Among 13 films that contain phosphorus, we look for one with a minimum direct gap of 2.07 eV, within 0.06 eV, calculating the minimum direct gap with PBE in GPAW for one candidate at a time.

For reference, the table below lists the mean nearest-neighbour distance of each candidate, taken from earlier calculations.

```
candidate         crystal structure                    film  mean nearest-neighbour distance (Å)
Al2InP3(11-20)                 P3m1                   8.0 Å                               2.3848
Li3P(11-20)                P6_3/mmc                   4.2 Å                               2.4210
AlIn2P3(11-20)                 P3m1                   8.2 Å                               2.4508
LiPS3(110)                     C2/m                  16.9 Å                               2.1346
InP(110)                zinc blende                  16.8 Å                               2.5595
Al2InP2N(11-20)                P3m1                   5.6 Å                               2.1793
K4ZnP2(11-20)                  R-3m                  14.1 Å                               2.7971
AlGa2AsP2(11-20)               P3m1                   3.9 Å                               2.3455
Al3SbAsP(11-20)                P3m1                   4.1 Å                               2.4047
MgSiP2(010)                  Pna2_1                   4.0 Å                               2.2426
AlInSbP(11-20)                  R3m                  10.8 Å                               2.4895
Pb2PF(11-20)                   R-3m                   8.3 Å                               2.5122
SrCa2BiP(110)                     –  9 Å, Bi at the surface                               2.9280
```

For films that contain phosphorus, earlier results indicate that the minimum direct gap is mostly smaller where the mean nearest-neighbour distance is larger. We rely on this when choosing candidates.

For Al2InP2N(11-20), the first candidate, we obtain 0.72 eV.

Since the value is too low, the next candidate should have a smaller mean nearest-neighbour distance. We chose LiPS3(110), with 2.1346 Å, and found 2.03 eV.

The result falls within the tolerance, so this is the crystal the search was after.